This section searches 10 crystals that contain bismuth for an effective electron mass of 0.137 mₑ, with a tolerance of 0.010 mₑ. The calculations use r2SCAN+rVV10 in VASP and proceed candidate by candidate. The band gap of each candidate has been calculated before. The table that follows reports these results.

```
candidate    structure  band gap (eV)
Bi3SbTe5Se          Cm           0.50
BiIO              Pnma           2.33
NbPb2BiO6         Pmm2           1.57
BiSI              Pnma           2.08
Mg3Bi2S2Cl8       C2/m           2.23
GeBi2Sb2S7        P3m1           0.74
TaPb2BiO6         Pmm2           1.56
GeBi3SbS7         P3m1           0.81
BiIO            P4/nmm           1.88
CoBiS3            C2/m           0.48
```

Earlier work on crystals that contain bismuth shows a common tendency. Those with the larger band gap mostly also have the larger effective electron mass. The next candidate is chosen with this in mind. The search starts with Mg3Bi2S2Cl8. The result is 0.979 mₑ. Too high a result points to a crystal with a smaller band gap. The choice is Bi3SbTe5Se, with 0.50 eV. It yields 0.139 mₑ. This value is close enough to the target of 0.137 mₑ. The search among the crystals ends here.